For SiGe3 (P3m1), the thickness of a hydrogen-capped film with (11-20) faces is sought at which the electron affinity comes to 3.13 eV within 0.03 eV. The runs use HSE06 in VASP 6.6.1. The crystal structures were relaxed with PBEsol beforehand. Calculations are available only at the following settings: 5.9, 7.9, 9.9 and 11.9 Å.

A first run is made at 7.9 Å. It gives 3.01 eV. This is too low, and one run does not show which way to go. A second run at 5.9 Å gives 2.75 eV.

The change moved away from the target. A run on the other side, at 9.9 Å, gives 3.12 eV. With this value inside the tolerance, the search is complete after three runs.